Volume per atom of HfGe3Pb5C3 (P3m1) as a function of pressure

This search looks for the pressure that gives HfGe3Pb5C3 (P3m1) a volume per atom of 21.23 Å³, with a tolerance of 0.10 Å³. All runs use PBEsol in VASP 6.6.1. The available settings are limited to 0, 2, 4 and 8 GPa.

A first calculation at 2 GPa yields 21.55 Å³. So far the value was too high. The next setting, 4 GPa, lies on the side indicated by the fact that pressure lowers the volume per atom. Its result was 21.00 Å³. Between the adjacent settings 2 GPa and 4 GPa, the result passes the target of 21.23 Å³. Both values miss the tolerance. The best available is 4 GPa, giving 21.00 Å³. Interpolating linearly, the target would be reached at about 3.2 GPa.